The biaxial strain in the (10-10) plane needed for a given in-plane stress of Cu7Ag (P-6m2)

For Cu7Ag (P-6m2), the task is to find the biaxial strain in the (10-10) plane at which the in-plane stress comes to -3.434 GPa, give or take 0.300 GPa. The runs were done with PBEsol in VASP. Since the calculations can only be done at -1.5, -0.75, +0.75 and +1.5 %, the question really comes down to which of these settings gets closest.

Starting at -0.75 %, the value is -1.412 GPa.

The current result is too high, and more stretching needs more tensile stress. Putting those two together, the next setting to try was -1.5 %. It gave -3.248 GPa. This result is within the tolerance, which ends the search.